Tuning the volume per atom of ZrCl4 (P2/c) by changing the pressure

For ZrCl4 (P2/c), we looked for the pressure at which the volume per atom was 21.403 Å³, give or take 0.300 Å³. We ran PBE+D3(BJ) in VASP 6.6.1 at one setting after another. We restricted ourselves to 0, 2, 4 and 8 GPa, because no calculations could be carried out at any other setting.

We began with a run at 0 GPa, which gave 27.554 Å³. At this point the value was too high. We knew that pressure lowers the volume per atom, so we chose 2 GPa as the next setting, on the side that this pointed to. It gave 24.615 Å³. We drew a straight line through the last two results. It crossed the target at about 4.2 GPa, so we ran the nearest available setting, 4 GPa, and got 23.087 Å³. The last two runs defined a straight line, which met the target at about 6.2 GPa. We chose 8 GPa as the nearest setting, and it gave 21.202 Å³. That was close enough, and the search ended here.